Exercise: finding a wanted density among crystals that contain selenium

Exercise: search 11 crystals that contain selenium for a density of 4.79 g/cm³. The tolerance is 0.20 g/cm³. We calculate one candidate at a time with BLYP in VASP 6.6.1. For all candidates, the mean atomic mass is known in advance. The values are as follows.

```
candidate	structure	mean atomic mass (u)
PbSe	rock salt	143.1
CdSe	zinc blende	95.7
PtSe	WC type	137.0
CdSe	rock salt	95.7
PbSe	CsCl type	143.1
CdSe	wurtzite	95.7
SnSe	rock salt	98.8
ZnSe	zinc blende	72.2
HgSe	zinc blende	139.8
NaBe2Se2	P-6m2	39.8
Li2Se	antifluorite	31.0
```

We can use a trend found in earlier results for crystals that contain selenium. In these crystals, the density is mostly higher where the mean atomic mass is higher. That guides our choice. Step 1: calculate NaBe2Se2. The result is 3.39 g/cm³. That value is too low. A higher mean atomic mass should help, so we try CdSe (zinc blende) (95.7 u). The result is 5.01 g/cm³. That value is too high. A lower mean atomic mass should help, so we try ZnSe (72.2 u). The result is 4.79 g/cm³. That is close enough to 4.79 g/cm³. This crystal is our answer.